# Pressure and the minimum direct gap of AlPO4 (P3_221)

Calculations with PBE in SIESTA 5.4.2 are used to locate the pressure at which the minimum direct gap of AlPO4 (P3_221) equals 6.380 eV to within 0.040 eV. Runs are available only at 0, 5, 10, 15 and 20 GPa.

The first run, at 5 GPa, gives 5.938 eV.

Since the result lies below the target and the direction of change is not yet known, a second run follows at 10 GPa: 6.122 eV.

A straight line through the last two runs reaches the target at about 17.0 GPa. The nearest available setting, 15 GPa, gives 6.250 eV.

The last two results, joined by a straight line, point to about 20.1 GPa. We run the nearest available setting, 20 GPa, and obtain 6.373 eV.

The search is complete after four runs, since this value is within the tolerance.